Goal: a density of states near the Fermi level of 0.841 states/eV per atom for VO2 (P4_2/mnm), within 0.020 states/eV per atom, by choosing the thickness of a film with (100) faces. Method: LDA, run in VASP 6.6.1. Only the settings 4.5, 6.8, 9.1 and 11.3 Å are open to us.

We begin at 11.3 Å. The result is 0.648 states/eV per atom. The search starts at the edge of the range of settings. That first value is already too low. So every remaining candidate lies on one side. Next comes 9.1 Å. The result is 0.652 states/eV per atom. We moved in the right direction, but too little. The next setting, 4.5 Å, goes further. The result is 0.949 states/eV per atom. Between 4.5 Å and 9.1 Å the value crosses the target. So we choose 6.8 Å next, which gives 0.851 states/eV per atom. The target was 0.841 states/eV per atom. This result lies within the tolerance, so we stop after four runs.